The question here is at which biaxial strain in the (100) plane the volume per atom of Fe4O5 (Cmcm) reaches 10.939 Å³, within 0.040 Å³. We answer it with SevenNet-l3i5 calculations in SevenNet. The available settings are limited to 0, +1.5, +3 and +4.5 %.

We start at 0 % and get 10.448 Å³. Our current value is too low, and stretching a crystal usually gives it more volume. The search therefore moves to +3 %, which gives 10.945 Å³.

This lies within the tolerance around the target of 10.939 Å³, and the search stops after two runs. To hit 10.939 Å³ exactly, interpolation between the runs suggests a setting of about +2.96 %.